The task is to find which of 12 crystals with the half-Heusler structure has an elastic constant C11 of 231 GPa, give or take 5 GPa. Each candidate is calculated in turn with PET-OMat-S, using UPET.

Earlier calculations already provide the mean nearest-neighbour distance of each candidate, as listed below.

```
candidate  mean nearest-neighbour distance (Å)
TiPtSi                                   2.553
HfPtGe                                   2.673
ZrNiGe                                   2.545
NbNiSi                                   2.457
TaIrSi                                   2.577
TiPdGe                                   2.580
InCuSn                                   2.778
NbFeSb                                   2.581
TiGaAu                                   2.638
ScPtSb                                   2.767
LuNiSb                                   2.709
CoMoSi                                   2.401
```

Earlier results for crystals with the half-Heusler structure show that those with a larger mean nearest-neighbour distance mostly have a lower elastic constant C11. This trend guides the choice among the candidates.

The first candidate is ZrNiGe, whose elastic constant C11 comes out at 250 GPa. To bring the value down toward the target, we take TiPdGe, with a larger mean nearest-neighbour distance of 2.580 Å. Its result is 181 GPa. A linear estimate from the two latest results suggests a mean nearest-neighbour distance of roughly 2.555 Å. Among those not yet tried, TiPtSi is nearest, with 2.553 Å. Its result is 231 GPa. That result lies within the tolerance, which makes this crystal the one being sought. The search ends after three runs.